The volume per atom of ZrTiSi2 (Pmn2_1) should reach 16.136 Å³ within 0.070 Å³. The biaxial strain in the (001) plane is varied to find the point. Method: PBE, program: VASP. The available settings are -4.5, -3, -1.5 and 0 %. No others can be run.

The first run is at 0 %. It gives 16.353 Å³. The result is too high. From physics, stretching a crystal usually gives it more volume. That points to -3 % as the next setting. -3 % gives 15.638 Å³.

Drawing a straight line through the two latest runs points to about -0.9 %. So the next run is at -1.5 %, which gives 15.991 Å³. -1.5 % and 0 % are adjacent settings. Their results bracket the target of 16.136 Å³. Neither lies within the tolerance. The nearer one is -1.5 %, giving 15.991 Å³. The target would be reached at about -0.9 % on a straight line between them.